The aim is to find which of 9 crystals of space group P3m1 has a band gap of 4.198 eV, within 0.070 eV. The band gap is calculated with PBE in the unnamed code, one candidate at a time.

For each candidate, the formation energy has already been calculated. These values are given in the table that follows.

| candidate | formation energy (eV/atom) |
|---|---|
| ZrHfTi2Cr8 | −0.064 |
| Mg2Zn2SeS3 | −1.054 |
| TaSi3Ge2C2 | 0.194 |
| Al2BiAs | −0.134 |
| Zn3CdSe2S2 | −0.693 |
| CsInWMoO8 | −2.060 |
| ZrCrSiN3 | −0.692 |
| Al2SbAs | −0.287 |
| AlBSbP | −0.084 |

Earlier results for crystals of space group P3m1 show that those with a higher formation energy mostly have a smaller band gap. This guides the choice of candidates. The first calculation is made for Al2BiAs and yields 0.000 eV. Because the last result is too low, the search moves to a crystal with a lower formation energy, namely CsInWMoO8 (−2.060 eV/atom). The result is 4.176 eV. This crystal meets the target of 4.198 eV within the tolerance, and the search ends after two runs.